Target: a Young's modulus of 198.1 GPa for CoSi2 (fluorite), within 0.5 GPa. The setting to vary is the pressure. All runs use PBEsol in VASP. Only 0, 1.5, 3 and 4.5 GPa can be used. Other settings are not available for runs.

At 4.5 GPa, the first calculation gives 205.3 GPa. Run one sat at the edge of the available settings. It came out too high. The remaining candidates all lie on one side. Next is 3 GPa. Its value is 201.8 GPa. A straight line through the last two runs reaches the target at about 1.4 GPa. The nearest available setting is 1.5 GPa. It gives 198.1 GPa. This is within the tolerance. The search ends.